# Finding a crystal with a wanted ionisation energy among films that contain silicon

The aim is to find, among 12 films that contain silicon, one with an ionisation energy of 5.49 eV (tolerance 0.10 eV). Each candidate is calculated in turn with HSE06 in VASP. Structures were relaxed beforehand with r2SCAN.

Earlier calculations give the band gap of each candidate:

```
candidate       crystal structure              film  band gap (eV)
Si2GeN4(010)               P2_1/m             7.4 Å           2.27
CdSiSbN(11-20)               P3m1             3.9 Å           2.43
SiSn(11-20)              wurtzite   8.4 Å, H-capped           2.12
SiC(10-10)               wurtzite  13.3 Å, H-capped           3.57
Si5Sn(010)                   Imm2   5.9 Å, H-capped           1.77
Cu2SiSe3(010)                  Cc             5.8 Å           0.46
TiSiC2(11-20)                P3m1             9.7 Å           1.73
BSi2As(110)                 I-42d             3.6 Å           0.73
SnSiO4(110)                C222_1            15.4 Å           4.41
ZnSiO3(11-20)                 R3m             7.8 Å           4.62
Ba2Si(111)           antifluorite             9.3 Å           0.53
CuSi2N3(110)               Cmc2_1             4.7 Å           4.25
```

The choice is guided by earlier results for films that contain silicon: where the band gap is larger, the ionisation energy is mostly higher.

The search begins with ZnSiO3(11-20), at 8.16 eV. Since the value is too high, we pick CdSiSbN(11-20) with its smaller band gap (2.43 eV) and obtain 5.46 eV. The target, 5.49 eV, is met within tolerance, so the search ends with this crystal after two runs.